Volume per atom of PbF2 (fluorite) versus isotropic strain: search for a target value

Runs with PBEsol in the unnamed plane-wave code determine at which isotropic strain the volume per atom of PbF2 (fluorite) comes to 18.45 Å³, within 0.10 Å³. Calculations are available only at -3, -2.5, -1.5, -1, -0.5, 0, +1.5, +2, +2.5 and +3 %.

The run at 0 % comes first and gives 17.10 Å³.

Because a stretched lattice has more volume per atom, a value that is too low points to the next setting, +3 %. It gives 18.69 Å³.

A linear estimate from the last two runs gives about +2.55 %. The closest setting available is +2.5 %, which yields 18.42 Å³.

The result meets the target of 18.45 Å³ within tolerance, so the search stops here, after three runs.